Our question is this: which thickness of a film with (001) faces brings the mean nearest-neighbour distance of BaSn (Cmcm) to 3.2919 Å, to within 0.0020 Å? To find out, we run calculations with MACE-MPA-0 in MACE 0.3.16. We can only run the calculations at the following settings: 4.7, 9.5, 14.2 and 18.9 Å. Values in between are not available.

Our first run is at 9.5 Å. It gives 3.2868 Å. That is too low, and one run alone does not tell us which way to go, so we make a second run at 14.2 Å. It gives 3.2916 Å. That is close enough to the target of 3.2919 Å, so the search stops here after two runs.